We want to find the biaxial strain in the (001) plane at which the minimum direct gap of CdSi2SnO6 (C2/c) reaches 3.71 eV, within 0.02 eV. To answer this, we run r2SCAN calculations in VASP 6.6.1. We are restricted here to a fixed set of settings, namely -2.4, -1.2, 0, +1.2 and +2.4 %.

At 0 %, the first calculation yields 3.52 eV. Since the result is too low and one run does not show which way to move, a second run follows at −1.2 %. It yields 3.63 eV. A straight line through the last two runs reaches the target at about −2.1 %. The nearest setting available is −2.4 %, which gives 3.70 eV. Since this falls within the tolerance, the search ends after three runs.